The biaxial strain in the (001) plane at which the minimum direct gap of Mg2SiSnN4 (C2) reaches 2.034 eV, within 0.020 eV, was sought by calculations at the PBE level with CP2K. The geometries used were obtained from a preceding relaxation with r2SCAN. The accessible settings are restricted to 0, +1.2, +2.4 and +3.6 %, and no runs are possible at any other value.

The search was started at +2.4 %. The result was 2.204 eV. With the value above the target and only one run available, a second point was required. At +1.2 %, 2.359 eV was obtained. Drawing a straight line through the last two points yields about +3.7 % for the target. The next run was therefore performed at +3.6 %, giving 2.042 eV. This lies within the tolerance, and the search is ended.